Here's the question: at which shear strain between [010] and [100] does the band gap of Cd4SiS6 (Cc) reach 2.605 eV, to within 0.004 eV? We answer it with HSE06+D3(BJ) calculations in VASP. These calculations start from structures relaxed earlier with another method, namely PBEsol. The runs available to us cover 0, +1.8, +3.6 and +5.4 %, and nothing in between.

The first run, at 0 %, gives 2.686 eV. Look at where we started: an end of the range, and the value was already too high. Only one direction is left, so we go to +1.8 %, which gives 2.673 eV. Since the step was in the right direction but too small, +3.6 % is next, and it gives 2.644 eV. A linear estimate from the last two runs points to about +6.0 %. Taking the nearest available setting, +5.4 %, we get 2.604 eV. Here the result is inside the tolerance, and the search is done after four runs.